Sifting through crystals that contain germanium for a given density

The search here runs through 9 crystals that contain germanium, looking for a density of 4.530 g/cm³ within 0.200 g/cm³. Each candidate is calculated in turn with PBE, using VASP 6.6.1.

Each candidate comes with a known mean atomic mass, shown in the following table.

| candidate | mean atomic mass (u) |
|---|---|
| GeSn6C9 (R3m) | 55.8 |
| Ni2Pd4SiGe2 (Pm) | 79.6 |
| CuGeO2 (Cmc2_1) | 42.0 |
| SiGeSn2 (P2/m) | 84.5 |
| MnNiRhGe (F-43m) | 72.3 |
| Si2GeP4 (P2_1/m) | 36.1 |
| CaAgGe (P-62m) | 73.5 |
| Si9Ge7 (P3m1) | 47.6 |
| NbW4Si9Ge (I4mm) | 76.9 |

Among crystals that contain germanium, a higher mean atomic mass has mostly gone together with a higher density in earlier results, and that pattern guides the search.

To begin, Ni2Pd4SiGe2 is calculated. Its density is 9.247 g/cm³. Since the value is above the target, CuGeO2 follows, its mean atomic mass of 42.0 u being lower. It returns 5.677 g/cm³. Above the target, then. Next in line is Si2GeP4, chosen for its lower mean atomic mass of 36.1 u, and it gives 2.661 g/cm³. After three runs, the search ends without a match. Judging by the results so far and the rule that steered the search, the crystal being sought should have a mean atomic mass between 36.1 u and 42.0 u, yet none of the untried candidates falls in that range. The nearest result came from CuGeO2, at 5.677 g/cm³.